The task is to find, among 13 films with (111) faces, one with a surface energy of 0.781 J/m², to within 0.070 J/m². Each candidate is calculated separately with PBE in GPAW 26.7.0. Earlier calculations give the mean nearest-neighbour distance for every candidate, as listed below.

| candidate | crystal structure | film | mean nearest-neighbour distance (Å) |
|---|---|---|---|
| Mg2Ge(111) | antifluorite | 14.8 Å | 2.7496 |
| K(111) | bcc | 10.6 Å | 4.4688 |
| Ag2Ru(111) | antifluorite | 3.6 Å | 2.6291 |
| Co(111) | fcc | 12.2 Å | 2.4498 |
| Au(111) | fcc | 16.8 Å | 2.9520 |
| Al3Ni(111) | Cu3Au type | 6.7 Å | 2.6375 |
| Li2S(111) | antifluorite | 9.9 Å | 2.4519 |
| Ir2P(111) | antifluorite | 16.1 Å | 2.4030 |
| Fe3Pd(111) | Cu3Au type | 6.5 Å | 2.6027 |
| PtSn2(111) | fluorite | 15.1 Å | 2.8007 |
| Rh(111) | fcc | 6.5 Å | 2.6683 |
| Pd(111) | fcc | 4.6 Å | 2.7864 |
| Ga2Au(111) | antifluorite | 7.2 Å | 2.6718 |

Within films with (111) faces, the surface energy has mostly been lower where the mean nearest-neighbour distance is larger, according to earlier results. This rule, limited to films with (111) faces, steers the choice of candidates.

We begin with Au(111). Its surface energy comes out as 0.704 J/m².

The result falls short, and the next choice is PtSn2(111), whose mean nearest-neighbour distance of 2.8007 Å is smaller. It yields 0.487 J/m².

With PtSn2(111) the value moved away from the target. The mean nearest-neighbour distance is a useful guide but not a complete one, so we continue. Since the result lies below the target, we turn to a crystal with a smaller mean nearest-neighbour distance. This is Fe3Pd(111), at 2.6027 Å, and it gives 1.842 J/m².

A linear estimate through the last two results gives a mean nearest-neighbour distance of about 2.7577 Å. Next is Mg2Ge(111), with 2.7496 Å, the closest among the remaining candidates. The result is 0.560 J/m².

The last two points, on a straight line, reach the target at a mean nearest-neighbour distance near 2.7243 Å. The nearest candidate still untried is Ga2Au(111) (2.6718 Å), which gives 0.587 J/m².

Since the result lies below the target, we turn to a crystal with a smaller mean nearest-neighbour distance. This is Ag2Ru(111), at 2.6291 Å, and it gives 0.772 J/m².

That is within the tolerance of the target, and this crystal is the one we wanted.